**Finding the strain along [1-100] under uniaxial stress that gives GeTe (R3m) a chosen uniaxial stress**

At what strain along [1-100] under uniaxial stress does the uniaxial stress of GeTe (R3m) reach -0.549 GPa, within 0.080 GPa? We answer this with calculations using WC in Quantum ESPRESSO. Only the following settings are available for runs: -1, -0.5, +0.5 and +1 %.

We begin at -1 % and obtain -0.785 GPa. The value so far is too low. Since more stretching needs more tensile stress, the next setting should be -0.5 %. The run at -0.5 % gives -0.392 GPa. The available settings -1 % and -0.5 % are neighbours, and the target of -0.549 GPa lies between their results, yet neither result is within the tolerance. The closest of the two is -0.5 %, with -0.392 GPa. A straight line between the two results reaches the target at about -0.70 %.